We want the share of Te replaced by Se that brings the lattice parameter a of HfTeS (single layer) to 3.713 Å. A deviation of up to 0.005 Å is accepted. The runs use PBEsol, in VASP. Only a fixed set of settings is allowed: 0, 25, 50, 75 and 100 %.

A first calculation at 50 % gives 3.683 Å. The result lies below the target, and one run gives no direction. So we also run at 25 %, which gives 3.702 Å. A linear estimate from the last two points puts the target near 11 %. We run at 0 %, the closest setting on offer, and get 3.728 Å. Settings 0 % and 25 % sit next to each other. Their results lie either side of 3.713 Å. Neither falls within the tolerance. The best available is 25 %, at 3.702 Å. Drawing a line between the two results gives about 14 %.